Finding the strain along [11-20] under uniaxial stress that gives HfSiC2 (P6_3mc) a chosen minimum direct gap

The aim is to find the strain along [11-20] under uniaxial stress at which HfSiC2 (P6_3mc) has a minimum direct gap of 1.227 eV, to within 0.020 eV. Each trial setting is calculated with PBEsol using VASP 6.6.1. Runs are available at -3, -1.5, 0, +1.5 and +3 % and at no other settings.

A first calculation at -3 % returns 0.787 eV. With the starting setting at the edge of what is available and its result below the target, the search can only proceed in one direction. It moves to -1.5 %, where the calculation returns 0.932 eV. Drawing a straight line through the last two points puts the target near +1.6 %. We run the closest available setting, +1.5 %, and obtain 1.166 eV. Since the last step helped but did not go far enough, we move on in the same direction to +3 %. The result is 1.237 eV. With this result inside the tolerance, we stop after four runs.